# Finding the biaxial strain in the (111) plane that gives a target mean nearest-neighbour distance for NbRh3 (Cu3Au type)

Question: at what biaxial strain in the (111) plane does the mean nearest-neighbour distance of NbRh3 (Cu3Au type) reach 2.7018 Å, within 0.0040 Å? I answered this with PET-OMat-S calculations in UPET 0.3.1. Only -3, -2, -1 and 0 % can be run, and nothing in between.

I began at 0 % and got 2.7566 Å. Current result: too high. Stretching a crystal usually moves its atoms apart, so the correction points one way, and -1 % is the next run. It gives 2.7291 Å.

Fitting a line through the last two results puts the target near -2.0 %. I ran the nearest setting, -2 %: 2.7015 Å. That is within the tolerance of the target, so the search stops here after three runs.